Finding the share of Al replaced by Ga that gives Al2O3 (R-3c) a chosen shear modulus

For Al2O3 (R-3c), which share of Al replaced by Ga gives a shear modulus of 106.81 GPa, to within 3.00 GPa? Calculations with PBEsol, run in VASP 6.6.1, will tell us. The runs are restricted to 0, 25, 50, 75 and 100 %, and no other settings can be used.

At 50 %, the first calculation gives 122.99 GPa. Since the value is too high and one run cannot indicate the direction, we try 0 % next. This gives 154.46 GPa. A straight line through the last two runs reaches the target at about 76 %. The nearest available setting is 75 %, which gives 106.22 GPa. The target of 106.81 GPa is met within the tolerance, and the search ends here.